Which share of Nb replaced by Ta gives Nb2GeSe (Imm2) a lattice parameter c of 11.607 Å, within 0.003 Å? Calculations with WC in SIESTA 5.4.2 settle this. The workflow accepts only 0, 25, 50, 75 and 100 % as settings, so the answer has to come from this list.

The first run, at 50 %, gives 11.626 Å. This is too high, and one run does not show which way to go, so we try 75 % next. It gives 11.622 Å. We keep going the same way and try 100 %, which gives 11.605 Å. That is within the tolerance, so no further runs are needed. Interpolating between the runs, exactly 11.607 Å lies at about 97.1 %.